# Identifying a crystal among crystals of space group R-3m with a required volume per atom

The aim is to find, among 14 crystals of space group R-3m, a crystal whose volume per atom is 11.5 Å³ to within 0.5 Å³. Candidates are calculated one after another using PBE in VASP.

For all candidates, the mean atomic mass is available in advance, as follows.

```
candidate,mean atomic mass (u)
CaSnS2,56
TiV2Co6Ni3,57
TlAuO2,108
SmCo12B6,49
Al2TeN,49
Al4NiPtRu2,70
LiY3Zn2Pd2,77
Mg2ZnAu3,117
Hf3Si3N8,52
Co3Ir,92
GaNi3Sn,73
Sm2Co6NiSi4,63
Sc6InN7,34
MgCuO2,30
```

Previous calculations on crystals of space group R-3m show that a larger volume per atom is mostly found together with a higher mean atomic mass. The next candidate is chosen with this in mind.

CaSnS2 is calculated first. Its volume per atom is 24.5 Å³. The value lies above the target. Moving to a lower mean atomic mass, the next choice is MgCuO2 (mean atomic mass: 30 u), with the result 9.7 Å³. From the last two results, a straight line indicates a mean atomic mass of roughly 33 u. Sc6InN7, whose mean atomic mass of 34 u is nearest among those left, gives 11.7 Å³. With this result inside the tolerance, the crystal is identified and the search stops.